Here we search for one setting. What strain along [111] under uniaxial stress brings the minimum direct gap of BP (zinc blende) to 3.10 eV? We accept any result within 0.01 eV. The runs use tblite with GFN1-xTB. The available settings are -1.5, -1, -0.5 and 0 %. No values in between can be computed here.

We begin with a run at 0 %. It returns 3.18 eV. We started at the extreme setting. The value was too high. So we can only move in one direction, and −0.5 % comes next. It gives 3.14 eV. A linear estimate gives about −1.00 %. We pick −1 %, the closest available setting. The run gives 3.10 eV. That meets the tolerance. No further runs are needed.